I want the band gap of ZrHfGe2O8 (I-4) to come to 3.89 eV, within 0.01 eV, and I search for the pressure that achieves this with PBE calculations in CP2K. I can only run the calculations at 0, 2.5, 5 and 10 GPa, so the answer must be picked from these settings.

My first run, at 0 GPa, gives 3.83 eV.

Too low on the first run, at a setting that cannot be pushed further: so the remaining candidates all lie on one side. The next run uses 2.5 GPa and gives 3.89 eV. This meets the target of 3.89 eV within the tolerance, and the search stops.